The aim is to find, among 12 crystals that contain zirconium, a crystal whose density is 8.4 g/cm³ to within 0.1 g/cm³. Candidates were calculated one after another using PET-MAD-S 1.6 in UPET.

The following table gives the previously known mean atomic mass for every candidate.

```
candidate,structure,mean atomic mass (u)
Zr3HfC2N2,Imm2,63.0
CaZrF6,Fm-3m,30.7
ZrHfO4,P2_1,55.6
ZrBeB,P-6m2,37.0
LiZrPb2,P4/nmm,128.1
Zr3GeO8,Immm,39.5
ZrNbN2,P-6m2,53.0
ZrGe2N4,R3m,41.8
ZrTiO4,P2_12_12,33.8
Zr4Nb3N7,C2/m,53.0
ZrHf2Si4SnO16,Immm,39.0
ZrWGe4O8,P2/m,49.5
```

The selection is guided by earlier results for crystals that contain zirconium: in these, a higher mean atomic mass mostly goes with a higher density. A first calculation on CaZrF6 yields 2.6 g/cm³. The next candidate is LiZrPb2, selected for its higher mean atomic mass of 128.1 u, since the previous value was too low. Its result is 9.4 g/cm³. As the result exceeds the target, the search moves to a lower mean atomic mass. The next candidate, Zr3HfC2N2 (63.0 u), yields 8.4 g/cm³. Since the value is within the tolerance, this crystal is identified as the one sought, and no further candidates need to be examined.